**Finding the biaxial strain in the (001) plane that gives ZnSe (zinc blende) a chosen in-plane stress**

Our task is to find the biaxial strain in the (001) plane for which the in-plane stress of ZnSe (zinc blende) comes to -1.529 GPa, allowing a deviation of 0.300 GPa. The calculations are done with Stillinger-Weber in LAMMPS. The available settings are -3, -1.5, +1.5 and +3 %. Any answer therefore has to be one of these values.

To start, we try +3 %, which gives 2.929 GPa. The result so far is too high. Since more stretching needs more tensile stress, the next setting should lie on the side that corrects this, so we ran +1.5 %, which gave 1.425 GPa.

Assuming the result changes linearly through the last two runs, the target lies at about -1.4 %. Using the nearest possible setting, -1.5 %, we obtain -1.386 GPa. The value is within the tolerance, which completes the search after three runs.

To see the runs side by side, the table below gives each of them in the order it was carried out.

\begin{tabular}{lr}
\hline
strain (\%) & in-plane stress (GPa) \\
\hline
3 & 2.929 \\
1.5 & 1.425 \\
-1.5 & -1.386 \\
\hline
\end{tabular}